To find the thickness of a film with (110) faces at which SrS (rock salt) has an electron affinity of 1.70 eV (within 0.01 eV), I ran revPBE+D3(BJ) calculations in CP2K 2026.2. The set of possible settings is fixed: 4.2, 8.5, 12.7 and 16.9 Å.

A first calculation at 12.7 Å returns 1.81 eV.

That is too high, and one run does not show which way to go, so the second run is at 8.5 Å. It gives 1.70 eV. That result is within the tolerance of the target, which ends the search.